Matching a wanted surface energy within a set of films with (10-10) faces

To find a crystal with a surface energy of 0.48 J/m², within 0.10 J/m², among 13 films with (10-10) faces, we calculate the surface energy of the candidates one by one, with LDA in VASP. The table below gives the mean nearest-neighbour distance of the candidates, as found in earlier calculations.

| candidate | crystal structure | film | mean nearest-neighbour distance (Å) |
|---|---|---|---|
| CuPtSn2(10-10) | P-3m1 | 3.5 Å | 2.58 |
| K2BrCl(10-10) | R-3m | 7.6 Å | 2.94 |
| Hf2CN(10-10) | P-3m1 | 10.9 Å | 2.21 |
| Mg2PtSi(10-10) | P6_3/mmc | 7.4 Å | 2.52 |
| AlN(10-10) | wurtzite | 21.4 Å | 1.85 |
| MgS(10-10) | P6_3mc | 3.4 Å | 2.33 |
| CrSb(10-10) | NiAs type | 13.5 Å | 2.64 |
| LiAuSn2(10-10) | P-3m1 | 3.7 Å | 2.62 |
| MoN(10-10) | NiAs type | 5.0 Å | 2.06 |
| HfTi2CN2(10-10) | P-3m1 | 5.3 Å | 1.95 |
| MgSn2Br6(10-10) | P-31m | 6.1 Å | 2.67 |
| AgAuSn2(10-10) | P-3m1 | 3.7 Å | 2.69 |
| NiPt(10-10) | R-3m | 3.8 Å | 2.45 |

In earlier results for films with (10-10) faces, the mean nearest-neighbour distance and the surface energy mostly move in opposite directions: a larger mean nearest-neighbour distance tends to come with a lower surface energy. This informs which candidate we take.

The search begins with CrSb(10-10), whose surface energy turns out to be 1.39 J/m². That is too high, so we turn to a crystal with a larger mean nearest-neighbour distance: K2BrCl(10-10), whose mean nearest-neighbour distance is 2.94 Å. It gives 0.41 J/m². So this is the crystal in question, and no further candidates need to be checked.